Exercise: at which biaxial strain in the (001) plane does the mean nearest-neighbour distance of SnO2 (rutile) reach 2.02 Å, within 0.01 Å? We answer this with rigid-ion Morse calculations in LAMMPS. Consider only -2, -1, 0, +1 and +2 %, since runs at any other setting are not possible here.

Start with 0 %. The result is 2.04 Å. The current result is too high. It is known that stretching a crystal usually moves its atoms apart. The search therefore moves to -2 %, which gives 2.00 Å. A linear estimate based on the last two runs gives about -1.0 %. At -1 %, the nearest available setting, the result is 2.02 Å. This meets the target of 2.02 Å within the tolerance. The search ends after three runs.